We determine the thickness of a film with (10-10) faces at which the density of states near the Fermi level of CrTe (NiAs type) reaches 0.511 states/eV per atom, within 0.010 states/eV per atom, using revPBE calculations in SIESTA 5.4.2. All structures used here were relaxed beforehand with PBEsol. Calculations are available only at 3.5, 7, 10.5 and 14 Å.

At 3.5 Å, the first calculation yields 0.312 states/eV per atom.

At the extreme setting the first result was too low, which leaves settings on one side only. The next run, at 10.5 Å, gave 0.508 states/eV per atom. This result lies within the tolerance, which ends the search after two runs.